Search over 11 crystals of space group Imm2. Target minimum direct gap: 2.4 eV within 0.1 eV. Each candidate is a separate PBE calculation in CP2K. The following table gives the mean nearest-neighbour distance of each candidate. All values come from earlier calculations.

| candidate | mean nearest-neighbour distance (Å) |
|---|---|
| Si2Sn | 2.459 |
| Al4GaAs5 | 2.487 |
| GaIn2AsP2 | 2.523 |
| CaMgTi2O6 | 1.985 |
| CaTi2PbO6 | 2.018 |
| Sc2GeTe2S2 | 2.562 |
| Al3SbAs2 | 2.520 |
| AlGaInN3 | 1.988 |
| Zn7Te2Se2S3 | 2.439 |
| Ga2InP3 | 2.417 |
| Zn3Cd4Se7 | 2.565 |

Guide for this search: among crystals of space group Imm2, those with a larger mean nearest-neighbour distance mostly have a smaller minimum direct gap. This comes from earlier results.

Sc2GeTe2S2 is calculated first. It gives 0.9 eV. The value is too low, so the search moves to a smaller mean nearest-neighbour distance. AlGaInN3 has 1.988 Å, and its result is 1.0 eV. Too low. So the next pick has a smaller mean nearest-neighbour distance. CaMgTi2O6, with 1.985 Å, gives 2.3 eV. This is the crystal that was looked for. The search ends here.